For ZrGeO4 (P2_1/m), we are looking for the strain along [010] under uniaxial stress that gives a uniaxial stress of 2.28 GPa within 0.30 GPa. Each run is a SevenNet-l3i5 calculation in SevenNet. We can carry out the calculations at -2, -1, +1 and +2 %, and at no other settings.

Starting from +1 %, we get 1.55 GPa. Our current value is too low, and more stretching needs more tensile stress. That tells us which side to search, so the next setting was +2 %, giving 2.99 GPa. The search ends without a match. The target of 2.28 GPa falls between the results for +1 % and +2 %, two neighbouring settings, yet both miss the tolerance. +2 % comes closest at 2.99 GPa, and interpolating linearly puts the target at roughly +1.5 %.